We determine the strain along [0001] under uniaxial stress for which the transverse strain of Ti4NbCrN6 (P-3m1) equals 0.30 % within 0.03 %, and we do so by running PET-OMat-S calculations in UPET. For this question, the available settings are -1, -0.5, +0.5 and +1 %, and we cannot compute any values in between.

We start at +0.5 % and obtain −0.17 %. The current value is too low, and a crystal that is stretched in one direction usually shrinks across it. The next setting is therefore −0.5 %. It returns 0.13 %. A straight line through the last two runs reaches the target at about −1.07 %. The nearest available setting is −1 %, which gives 0.29 %. The search stops here, with three runs in total, because this value matches 0.30 % closely enough.